# Tuning the gap between filled and empty levels of Ta2O5 (Cmmm) by adjusting the share of O replaced by N

For Ta2O5 (Cmmm), the aim is a gap between filled and empty levels of 0.025 eV within 0.080 eV. The share of O replaced by N is varied, and each setting is calculated with LDA in SIESTA. Before these calculations, all structures were relaxed with PBEsol. We were able to run the calculations at 0, 5, 10 and 20 %, and at no other settings.

Starting at 5 %, we obtain 0.375 eV. The value is above the target. Since one run alone does not indicate the direction, we try 0 %, which gives 1.938 eV. The last step went the wrong way, so the next run is at 10 %, on the other side. It gives 0.198 eV. Going further in the same direction, to 20 %, gives 0.000 eV. This lies within the tolerance, which completes the search. An interpolation between the calculated points places the exact value of 0.025 eV near 18.74 %.